At what pressure does SrSnBr4 (P4/nmm) reach a minimum direct gap of 2.951 eV, to within 0.020 eV? Calculations with r2SCAN+rVV10 in the unnamed plane-wave code answer this. Only the settings 0, 1, 2, 3 and 4 GPa are available for runs.

A first calculation at 0 GPa yields 3.187 eV. With the first run at the end of the available range and its result too high, the search can only move one way. Next is 2 GPa, which gives 3.017 eV.

From a straight line through the last two runs, the target should lie near 2.8 GPa. A run at 3 GPa, the nearest setting on offer, gives 2.941 eV. That is within the tolerance, and the search is complete.